With PBE+D3(BJ) in Quantum ESPRESSO, the effective electron mass of 13 crystals that contain gallium is calculated in turn to find one within 0.020 mₑ of 0.462 mₑ.

Earlier calculations give the minimum direct gap of each candidate:

```
candidate          minimum direct gap (eV)
Ga4SeS3 (P3m1)                         1.4
AlGaSeS (P3m1)                         1.7
Ga3InS4 (P3m1)                         1.3
Al2GaBN4 (Amm2)                        2.0
AlGa2B3P6 (Amm2)                       0.9
AlGaO3 (R3m)                           2.0
Ga2SeS (P6_3mc)                        1.2
GaInSeS (Cm)                           1.4
Ga2In2Se3S (R3m)                       0.4
GaInSe2 (P6_3mc)                       0.4
GaB5Sb3N3 (C2)                         0.8
AlGa2B3N6 (P-6)                        2.6
Ga4In4Se7S (P3m1)                      0.5
```

Earlier results for crystals that contain gallium show that those with a larger minimum direct gap mostly have a larger effective electron mass. This guides the choice. For GaInSe2, the first candidate, the effective electron mass is 0.079 mₑ. Too low. Moving to a larger minimum direct gap, the next candidate is Al2GaBN4 (2.0 eV), which yields 0.345 mₑ. That is too low, so a crystal with a larger minimum direct gap comes next: AlGa2B3N6, with 2.6 eV. It gives 0.469 mₑ. Being close enough to 0.462 mₑ, this crystal ends the search.